For In3SbAsP (Imm2) I look for the biaxial strain in the (100) plane that brings the volume per atom to 29.38 Å³, give or take 0.06 Å³, using PET-MAD-S 1.6 in UPET. My calculations are restricted to -0.75, 0, +0.75 and +1.5 %, so the answer has to come from those runs.

Run 1, at 0 %, gives 29.50 Å³. The last result is too high, and stretching a crystal usually gives it more volume. I therefore chose -0.75 % as the next setting. Result: 29.22 Å³. No setting reaches 29.38 Å³ within the tolerance. The neighbouring settings -0.75 % and 0 % give results on either side of it, but neither is close enough. The closest is 0 %, at 29.50 Å³. A straight line between the two results reaches 29.38 Å³ at about -0.32 %.